Here is a search problem. For Ge3SnSe3S (Pm), at which pressure does the minimum direct gap come to 0.83 eV within 0.01 eV? The runs use rev-vdW-DF2 in Quantum ESPRESSO. For this exercise, a calculation can be done at 0, 1, 2 and 4 GPa, but not in between or beyond these values.

Run one is at 0 GPa and yields 0.87 eV. We began at one end of the range and got a value above the target. The search can only continue in one direction now. Trying 1 GPa gives 0.83 eV. That is within the tolerance of the target, so no further runs are needed.